Pressure required for a given lattice parameter c of Si2GeC (P3m1)

For Si2GeC (P3m1), the pressure is adjusted until the calculated lattice parameter c lies within 0.0020 Å of 5.9346 Å. All runs use PET-MAD-S 1.6 in UPET. Calculations are available only at the following settings: 0, 2, 4 and 6 GPa.

At 0 GPa the calculation yields 5.9524 Å. It is known that pressure usually shortens the lattice parameters. With the present value too high, the next run uses 4 GPa and gives 5.9194 Å. A straight line through the two most recent runs puts the target at roughly 2.2 GPa. The next run uses 2 GPa, the closest possible setting, and yields 5.9346 Å. The tolerance is met, and no further runs are needed. The search took three runs.